**Finding the pressure that gives Cu2O (Pn-3m) the wanted minimum direct gap**

What we want is the pressure at which Cu2O (Pn-3m) has a minimum direct gap of 0.51 eV, give or take 0.01 eV. To find it, we run TPSS calculations in VASP. Here the choice is fixed in advance: a run is possible at 0, 4, 8 and 16 GPa and at no other setting.

At 16 GPa, the first calculation comes out at 0.77 eV. Look at where we started: an end of the range, and the value was already too high. Only one direction is left, so we go to 4 GPa, which gives 0.59 eV. From a linear estimate based on the last two runs, the target should be near -1.3 GPa, so the next run is at 0 GPa, the nearest available, giving 0.52 eV. Here the result is inside the tolerance, and the search is done after three runs.